Volume per atom of Si3Bi (Im-3m) as a function of biaxial strain in the (001) plane

This section finds, by WC calculations in Quantum ESPRESSO 7.5, the biaxial strain in the (001) plane at which the volume per atom of Si3Bi (Im-3m) comes within 0.060 Å³ of 20.988 Å³. Calculations are available only at -1, 0, +1 and +2 %.

Run 1: +2 %, result 21.350 Å³. It is known that stretching a crystal usually gives it more volume. As the value so far is too high, the search continued with +1 %. The result was 20.966 Å³. This meets the target within the tolerance. No further runs were made.